Calculations with PBEsol in Quantum ESPRESSO, one candidate at a time, should find which of 13 crystals with the Heusler structure has a bulk modulus of 183.1 GPa within 5.0 GPa.

The following table collects the mean nearest-neighbour distance of the candidates, as earlier calculations give it.

| candidate | mean nearest-neighbour distance (Å) |
|---|---|
| Hf2CoPd | 2.77 |
| ZrInCu2 | 2.74 |
| Ti2FeCo | 2.54 |
| LiGa2Rh | 2.59 |
| TiTaNb2 | 2.82 |
| RuWGe2 | 2.65 |
| TaNi2Pb | 2.68 |
| ScGaNi2 | 2.58 |
| LiIn2Pd | 2.82 |
| HfInCu2 | 2.73 |
| TaGaNi2 | 2.56 |
| LiAlAg2 | 2.70 |
| Cs2HgS | 3.57 |

Among crystals with the Heusler structure, a larger mean nearest-neighbour distance mostly goes with a lower bulk modulus, as earlier results show. The search uses this to choose its candidates. We begin with Hf2CoPd and obtain 174.5 GPa. This is too low, so the next candidate has a smaller mean nearest-neighbour distance: HfInCu2, with 2.73 Å. It gives 141.1 GPa. With HfInCu2, the result departs from the target despite the rule of thumb, so the mean nearest-neighbour distance alone does not settle it. Since the value is too low, we choose TaGaNi2, with a smaller mean nearest-neighbour distance of 2.56 Å. The calculation gives 217.0 GPa. Joining the last two results by a straight line, we expect the target at a mean nearest-neighbour distance of about 2.64 Å. RuWGe2, at 2.65 Å, lies nearest and gives 226.0 GPa. The value for RuWGe2 moves the wrong way. Clearly the mean nearest-neighbour distance is not all that counts. A larger mean nearest-neighbour distance should bring the value down, so we try LiAlAg2 (2.70 Å) and find 87.0 GPa. Since the value is too low, we choose TaNi2Pb, with a smaller mean nearest-neighbour distance of 2.68 Å. The calculation gives 184.5 GPa. With 184.5 GPa, TaNi2Pb meets the target of 183.1 GPa, and the search ends after six runs.